Finding the pressure at which CoNi2RuSi8 (P2/m) reaches a target mean nearest-neighbour distance

Calculations with PET-OMat-S in UPET are used to find the pressure that brings the mean nearest-neighbour distance of CoNi2RuSi8 (P2/m) to 2.345 Å, within 0.002 Å. Calculations can be done at 0, 2.5, 5 and 7.5 GPa and at no other setting.

The first value, obtained at 2.5 GPa, is 2.332 Å. It is known that pressure usually brings the atoms closer together. With the current value too low, the search continues at 0 GPa, which yields 2.344 Å. This agrees with 2.345 Å to within the tolerance, and the search is complete.